LDA calculations in VASP, one candidate at a time, seek a minimum direct gap of 1.436 eV (within 0.060 eV) among 10 crystals of space group Pmm2. The structures used here are those relaxed with PBE+D3(BJ). Each candidate's mean atomic mass is known beforehand and listed below.

```
candidate   mean atomic mass (u)
W3MoTe4Se4                 122.8
W3MoSe8                    106.6
W3MoS8                      75.3
ZrGePb2O6                   67.4
AlB3N4                      14.4
Mo2SeS3                     61.2
Mg2ZrGeO6                   30.8
WMo3Se8                     92.0
WMo3S8                      60.7
Sr2ZrGeO6                   43.5
```

Among crystals of space group Pmm2, those with a higher mean atomic mass have mostly had a smaller minimum direct gap in earlier results, and the choice of candidates follows this.

Starting with WMo3Se8 gives 1.008 eV. To bring the value up, ZrGePb2O6 with a lower mean atomic mass (67.4 u) is calculated next: 2.084 eV. A straight line through the last two results puts the target at a mean atomic mass of about 82.2 u. Of those left, W3MoS8 comes nearest (75.3 u) and gives 1.395 eV. The result is within the tolerance, and this crystal is the one sought.